# Which share of N replaced by C gives TaNbN2 (P-6m2) the required density

We search for the share of N replaced by C that brings the density of TaNbN2 (P-6m2) to 11.364 g/cm³ within 0.040 g/cm³, using PBEsol in the unnamed plane-wave code. The setup permits calculations at 0, 25, 50, 75 and 100 % and at no other settings.

Starting at 75 %, the result is 11.463 g/cm³. The value exceeds the target. A single run gives no direction, so we try 25 % next and get 11.836 g/cm³. From the last two runs, a linear estimate gives about 88 %. The closest setting is 100 %, and it gives 11.286 g/cm³. This search ends without a qualifying setting. The neighbouring settings 75 % and 100 % bracket the target of 11.364 g/cm³, and neither falls within the tolerance. The closest result belongs to 100 %, at 11.286 g/cm³. Linear interpolation between the two results gives about 89 % for the target.